### Selecting from crystals of space group Amm2 by maximum atomic spin moment

The task is to find, among 11 crystals of space group Amm2, the one with a maximum atomic spin moment of 4.70 μB within 0.30 μB. Calculations with PBE+U in VASP 6.6.1 treat the candidates one by one.

Earlier calculations give the volume per atom of each candidate, as the following table lists.

```
candidate	volume per atom (Å³)
LiGd4Mg3Cd4	24.98
K4FeCu3F12	14.31
Rb4FeCu3F12	15.16
KV6O15F	11.85
NaV6O15F	11.50
TaNbCr2O8	11.34
Mn4NiO5	12.93
Eu2Ag8As	22.51
EuAlCu	20.94
LiV6O15F	12.40
CaMn2SnO6	11.60
```

Among crystals of space group Amm2, a larger volume per atom mostly goes with a larger maximum atomic spin moment, according to earlier results. The search uses this to choose candidates.

Starting with K4FeCu3F12, the search obtains 4.39 μB. Too low. A candidate with a larger volume per atom follows, namely Rb4FeCu3F12 at 15.16 Å³, and yields 4.41 μB. The search ends here, after two runs, with this crystal as the answer.